Calculations with HSE06@PBE in GPAW 26.7.0 are run on 11 crystals that contain silver, one after the other, until one has a band gap of 1.491 eV within 0.100 eV. All structures had first been relaxed using PBEsol. The mean atomic mass of each candidate is already known. It is listed below.

\begin{tabular}{lr}
\hline
candidate & mean atomic mass (u) \\
\hline
ZnAg2C4S4N4 (C2/c) & 34 \\
InAgS2 (R3m) & 72 \\
AgInTe2 (I-42d) & 119 \\
CaAgTeF (P4/nmm) & 74 \\
RbY2AgF8 (P2\_1/m) & 44 \\
AgAuS (Cmcm) & 112 \\
Al5InAg6O12 (P-31m) & 45 \\
CaLiAgS2 (I-4m2) & 44 \\
K4AgAuBiSb (Cm) & 99 \\
NaAgIBr (R3m) & 84 \\
CdAg2SiSe4 (I-42m) & 84 \\
\hline
\end{tabular}

The choice is guided by earlier results for crystals that contain silver. In these, the band gap is mostly smaller where the mean atomic mass is higher.

1. ZnAg2C4S4N4 is calculated first. The band gap is 4.288 eV.
2. This is too high. A crystal with a higher mean atomic mass is next: K4AgAuBiSb, with 99 u. It gives 1.542 eV.

This is the crystal sought. The search ends after two runs.